Goal of this workflow: a volume per atom of 11.507 Å³ (within 0.020 Å³) for YSc5GaN7 (Cm), reached by adjusting the biaxial strain in the (001) plane. Each run is a PET-OMAD-S+D3(BJ) calculation in UPET 0.3.1. The settings available for a run are 0, +0.8, +1.6 and +2.4 %, and nothing in between.

To begin, we calculate at 0 %. The result is 11.118 Å³. The current result is too low. It is known that stretching a crystal usually gives it more volume, so the search continues with +1.6 %. This gives 11.369 Å³. A straight line through the last two runs reaches the target at about +2.48 %. The nearest available setting is +2.4 %, which gives 11.495 Å³. The result falls within the tolerance, which completes the search.